### Finding a wanted mean nearest-neighbour distance among crystals of space group I4/m

This section looks for a mean nearest-neighbour distance of 2.1117 Å among 12 crystals of space group I4/m, with a tolerance of 0.0300 Å. Calculations use r2SCAN in the unnamed code and are done one by one.

The table below gives the known mean atomic mass for each candidate.

```
candidate  mean atomic mass (u)
VPt4                        166
Sr2NiWO6                     51
Sr2CdWO6                     57
Pt4W                        193
TaPb2BiO6                    90
Pd4W                        122
In2TeS4                      69
Sr2ZrTaO6                    54
TaPt4                       192
Ru4W                        118
ZrTi4N5                      35
Ni4W                         84
```

Earlier data on crystals of space group I4/m show a trend. A higher mean atomic mass mostly comes with a larger mean nearest-neighbour distance.

First candidate: Ru4W. Result: 2.6541 Å. The value is above the target, so we pick a lower mean atomic mass. ZrTi4N5 has 35 u and gives 2.0948 Å. This crystal is the one that was looked for.